**Tuning the change in volume per atom of TiCu (WC type) by pressure**

The target is a change in volume per atom of -2.10 % for TiCu (WC type), with a tolerance of 0.20 %. The setting varied is pressure, and each point is calculated with PBEsol in Quantum ESPRESSO 7.5. The accessible settings are limited to 2.5, 5, 7.5 and 10 GPa.

We start at 5 GPa and obtain -3.75 %. The result falls short of the target. A run at 2.5 GPa shows which way to move, giving -2.08 %. This meets the target within the tolerance, which ends the search.